The question is which share of Al replaced by Sc brings the density of AlN (P4_2/mnm) to 3.241 g/cm³ within 0.007 g/cm³. It is answered by runs with HISS in the unnamed code. The available settings are limited to 0, 25, 50, 75 and 100 %.

The search starts at 0 %. The result is 3.195 g/cm³. The first run used a setting at one end of the range. Its value was too low. Only settings on one side remain. The next run uses 50 %. It gives 3.272 g/cm³. A linear estimate from the last two runs puts the target at about 30 %. The closest setting on offer is 25 %. It gives 3.246 g/cm³. This matches the target of 3.241 g/cm³ within the tolerance. The search stops here.